### Volume per atom across crystals of space group P4/mmm: finding a suitable candidate

Among 9 crystals of space group P4/mmm, we want the one whose volume per atom lies within 0.3 Å³ of 14.7 Å³. We calculate the volume per atom for one candidate at a time with PBE, using GPAW 26.7.0. The table below gives the known mean atomic mass of each candidate.

| candidate | mean atomic mass (u) |
|---|---|
| CaFeO2 | 31.98 |
| TiW | 115.85 |
| Mn2CoNi | 56.88 |
| MnFeNi2 | 57.04 |
| ZrTiN2 | 41.78 |
| Zn4As2S | 63.35 |
| CsZr2BiO6 | 62.03 |
| ScMn2CuS4 | 43.33 |
| Mg2AgAu | 88.36 |

Among crystals of space group P4/mmm, a higher mean atomic mass has mostly gone with a larger volume per atom in earlier results, and this guides which candidate to try next. The first candidate is MnFeNi2, and its volume per atom comes out at 11.9 Å³. The result falls short, so we pick Mg2AgAu, with a higher mean atomic mass of 88.36 u. Its result is 18.2 Å³. The last two results, joined by a straight line, indicate a mean atomic mass of about 70.96 u. The next candidate is therefore Zn4As2S, whose mean atomic mass of 63.35 u is closest, and the calculation gives 19.7 Å³. Zn4As2S did not follow the rule of thumb and moved the result away from the target. We continue, keeping in mind that mean atomic mass is not the whole story. Since the value is too high, the next choice is CsZr2BiO6, whose mean atomic mass of 62.03 u is lower. It yields 14.7 Å³. That meets the requirement, and this crystal is the one the search was after. The search took four runs.